We search for the pressure that brings the mean nearest-neighbour distance of Hg2TeSe (R-3m) to 2.947 Å, within 0.001 Å, using PET-OMat-S calculations in UPET 0.3.1. Runs can be made at 0, 0.5, 1 and 1.5 GPa and at no other settings.

We start at 0 GPa and obtain 2.967 Å. As the value is too high and pressure usually brings the atoms closer together, the next run uses 1 GPa. The result is 2.947 Å. The result is within tolerance, which ends the search after two runs.